Finding the strain along [010] under uniaxial stress that gives Cs2MnTe2 (Ibam) a chosen volume per atom

At which strain along [010] under uniaxial stress does the volume per atom of Cs2MnTe2 (Ibam) equal 44.09 Å³, within 0.06 Å³? Calculations with MACE-MPA-0 in MACE 0.3.16 settle it. The search is limited to -4.5, -3, -1.5 and 0 %. Runs cannot be made at any other setting.

A first calculation at 0 % gives 44.86 Å³. The value so far is too high. It is known that stretching a crystal usually gives it more volume. The next setting is therefore -3 %. It gives 44.06 Å³. That is close enough to 44.09 Å³. No further runs are needed.